Question: at which strain along [010] under uniaxial stress does the volume per atom of La3Sn4 (Cmcm) come to 30.946 Å³, within 0.020 Å³? I answer it with MACE-MPA-0 calculations in MACE 0.3.16. My choice is limited to -2.25, -1.5, -0.75 and 0 %.

First run, at −1.5 %: 30.819 Å³. The value so far is too low. Since stretching a crystal usually gives it more volume, I moved to 0 %, which gave 31.048 Å³. Drawing a straight line through the last two results, I expect the target at about −0.67 %. At −0.75 %, the nearest setting, the result is 30.933 Å³. This is close enough to 30.946 Å³. The search ends after three runs.

The runs described above, in the order they were made:

| strain (%) | volume per atom (Å³) |
|---|---|
| −1.5 | 30.819 |
| 0 | 31.048 |
| −0.75 | 30.933 |